Finding the share of Se replaced by S that gives CdSe (zinc blende) the wanted band gap

The goal is a band gap of 0.429 eV for CdSe (zinc blende), within 0.030 eV. We vary the share of Se replaced by S and calculate each setting with optB88-vdW in VASP 6.6.1. The crystal structures used here are relaxed beforehand with r2SCAN. Only 0, 33.3, 66.7, 83.3 and 100 % are available as settings for the runs.

The first run, at 33.3 %, gives 0.570 eV. The value is too high. With only one run we cannot tell the direction, so a second run at 83.3 % follows and gives 0.849 eV. The linear estimate from the last two runs points to about 8 %, so we run the nearest setting, 0 %, and get 0.415 eV. That is close enough to the target of 0.429 eV, and the search ends.

The following table collects the runs described above in the order in which they were carried out.

```
share replaced (%)  band gap (eV)
33.3                        0.570
83.3                        0.849
0                           0.415
```